Finding a crystal with the wanted density among crystals of two elements

The target was a density of 4.63 g/cm³, within 0.20 g/cm³, and the candidates were 11 crystals of two elements. I calculated them one at a time with revPBE+D3(BJ) in SIESTA. The mean atomic mass of each candidate was already known and is listed below.

\begin{tabular}{lrr}
\hline
candidate & structure & mean atomic mass (u) \\
\hline
BeO & wurtzite & 13 \\
ZnS & wurtzite & 49 \\
AlP & zinc blende & 29 \\
SnO2 & rutile & 50 \\
MgO & rock salt & 20 \\
Mg3Bi2 & P-3m1 & 98 \\
KF & rock salt & 29 \\
MgSe & rock salt & 52 \\
Cs2O & R-3m & 94 \\
CdTe & zinc blende & 120 \\
InSe & C2/m & 97 \\
\hline
\end{tabular}

Among crystals of two elements, earlier results showed mean atomic mass and density mostly rising together: a higher mean atomic mass usually meant a higher density. This guided the choice.

1. My first pick was BeO, with a result of 3.01 g/cm³.
2. That was too low, so I took a crystal with a higher mean atomic mass next: MgSe, with a mean atomic mass of 52 u. It gave 4.27 g/cm³.
3. Since the value was too low, I went for Cs2O, with a higher mean atomic mass of 94 u. It came out at 4.60 g/cm³.

That matched the target of 4.63 g/cm³ within the tolerance, which made this crystal the answer.